The search varies the pressure until the minimum direct gap of CaO (rock salt) matches 7.532 eV within 0.007 eV, using GLLB-SC in GPAW 26.7.0. The geometries rest on a prior relaxation with r2SCAN, a different method from the one used for the values. Runs are possible at 0, 4, 8 and 12 GPa only.

A first run at 12 GPa returns 7.486 eV. The opening run takes the outermost setting and falls short of the target. No setting lies further out, so the next candidate is 4 GPa. It gives 7.582 eV.

A linear estimate from the last two runs puts the target near 8.2 GPa. The run at 8 GPa, the closest setting available, gives 7.531 eV. This result is close enough to 7.532 eV, and the search ends after three runs.